Which of 11 crystals of space group R32 has a band gap of 4.24 eV, within 0.20 eV? The band gap is calculated with PBEsol in GPAW, one candidate at a time. The following table gives the formation energy for every candidate, taken from earlier calculations.

| candidate | formation energy (eV/atom) |
|---|---|
| Ni3SeS | -0.381 |
| YAlO3 | -3.181 |
| YAlSe3 | -1.253 |
| LaY3O6 | -3.568 |
| W2MoN3 | -0.380 |
| Pb5Bi | -0.008 |
| Sc2SnPbO6 | -2.349 |
| CaZrCo2O6 | -2.088 |
| YAlS3 | -1.524 |
| BaFe2SnO6 | -1.555 |
| LaYAl2O6 | -3.369 |

In crystals of space group R32, as earlier calculations show, a higher formation energy mostly coincides with a smaller band gap. The search takes this tendency as its guide.

Calculated first, Ni3SeS has a band gap of 0.00 eV. The last result lies below the target, which points to a crystal with a lower formation energy. YAlO3, at -3.181 eV/atom, produces 4.18 eV. The result identifies this crystal as the one sought, which concludes the search.